Which of 12 silver-doped crystals that contain nickel has a change in volume per atom of 2.31 %, within 0.10 %? I calculate the change in volume per atom candidate by candidate with PBEsol in VASP 6.6.1. Known values of the distance to the site's neighbours, from earlier calculations, for each candidate:

```
candidate	crystal structure	defect	mean distance to neighbours (Å)
Ni2Si	Pnma	Ag-doped, cell of 24 atoms	2.6042
Ni3Si	Cu3Au type	Ag-doped, cell of 32 atoms	2.5338
Li2InNi	F-43m	Ag-doped, cell of 32 atoms	2.6530
Al6Ni3PtRu2	P4/mmm	Ag-doped, cell of 48 atoms	2.7699
Al5Ni2	P6_3/mmc	Ag-doped, cell of 28 atoms	2.5871
Ni2CuAu3Sn2	Amm2	Ag-doped, cell of 32 atoms	2.8013
Ba6Ni5O15	R32	Ag-doped, cell of 26 atoms	2.1437
NiCuSi	half-Heusler	Ag-doped, cell of 24 atoms	2.4154
CoNi3Si8	Cmmm	Ag-doped, cell of 24 atoms	2.4910
NiPtSi2	P4mm	Ag-doped, cell of 32 atoms	2.5673
Al3NiPtRh	Amm2	Ag-doped, cell of 24 atoms	2.6664
ZrNi2	cubic Laves	Ag-doped, cell of 24 atoms	2.5205
```

I guide the choice by a trend seen in earlier results for silver-doped crystals that contain nickel: those with a larger distance to the site's neighbours mostly have a smaller change in volume per atom.

I start with Ag-doped Al6Ni3PtRu2. Its change in volume per atom comes out as 0.55 %. Since the result falls short of the target, I choose Ag-doped NiPtSi2, with a smaller distance to the site's neighbours of 2.5673 Å. It yields 0.62 %. The last value is too low. I continue with Ag-doped CoNi3Si8, whose distance to the site's neighbours of 2.4910 Å is smaller, and get 4.54 %. I estimate with a straight line through the last two results that the target lies at a distance to the site's neighbours of about 2.5344 Å. The nearest remaining candidate, Ag-doped Ni3Si (2.5338 Å), gives 2.11 %. Linear estimate from the last two results: the target at a distance to the site's neighbours near 2.5303 Å. The closest remaining candidate is Ag-doped ZrNi2, with 2.5205 Å, and it yields 2.34 %. With this crystal the target is met, and I end the search after five runs.